**Screening crystals that contain aluminium by band gap**

Goal: among 12 crystals that contain aluminium, one with a band gap of 2.781 eV, within 0.100 eV. Candidates run one by one with PBEsol in SIESTA. Relaxation of the structures was done earlier, with r2SCAN. Each candidate with its known mean atomic mass:

```
candidate   structure  mean atomic mass (u)
AlCoCuW          P4mm                 83.33
Sc2Al3InN6         Cm                 30.81
Al2BN3         P6_3mc                 17.80
HfAlNi          P-62m                 88.06
TiAlBi2O6       Fm-3m                 58.88
Al5GaN6          P3m1                 24.06
CaAl6           Pm-3m                 28.85
HfTiAl4O10       Amm2                 30.89
Al2CoO4        spinel                 25.27
AlInSbP           R3m                 73.63
Al4InSb4N         R3m                 72.38
Al6Sb3As2P         Pm                 59.00
```

In earlier results for crystals that contain aluminium, the band gap is mostly smaller when the mean atomic mass is higher. This is used to pick candidates.

First candidate: Sc2Al3InN6, band gap 1.670 eV. The result is too low, so Al2BN3 follows, its mean atomic mass lower at 17.80 u. Result 4.301 eV. The last two results, joined by a straight line, reach the target at a mean atomic mass of approximately 25.32 u. The next candidate is therefore Al2CoO4 (25.27 u), giving 0.609 eV. Linear estimate from the last two results: mean atomic mass about 20.88 u. Closest remaining is Al5GaN6, at 24.06 u, giving 2.763 eV. It is within tolerance, so this is the crystal sought.